The question here is which of 9 crystals that contain titanium has a formation energy of -0.44 eV/atom, to within 0.10 eV/atom. I calculated the formation energy of the candidates one after another with LDA, using VASP 6.6.1. From earlier calculations, I compiled the volume per atom of all candidates, as listed below.

| candidate | structure | volume per atom (Å³) |
|---|---|---|
| TiAl2Pt | P4/mmm | 14.736 |
| HfTi3Si4 | Pm | 14.782 |
| Sc2TiSiO7 | Cm | 11.914 |
| Ti6AlSiC4 | P-6m2 | 11.840 |
| Ti2FeS4 | C2/m | 14.319 |
| TiPb2BiO6 | Fm-3m | 13.642 |
| TiAl2 | I4_1/amd | 15.174 |
| Sr3ZrTi2O9 | P-3m1 | 12.237 |
| TiNb2Al9 | C2/m | 15.319 |

Within crystals that contain titanium, earlier calculations show that the formation energy mostly rises together with the volume per atom, such that a larger volume per atom means a higher formation energy. The search followed this trend.

My first calculation was for Sc2TiSiO7, giving -3.61 eV/atom. That is too low. Moving to a larger volume per atom, I calculated TiNb2Al9, whose volume per atom is 15.319 Å³, and found -0.43 eV/atom. This agrees with -0.44 eV/atom within the tolerance, so no further candidates needed to be examined.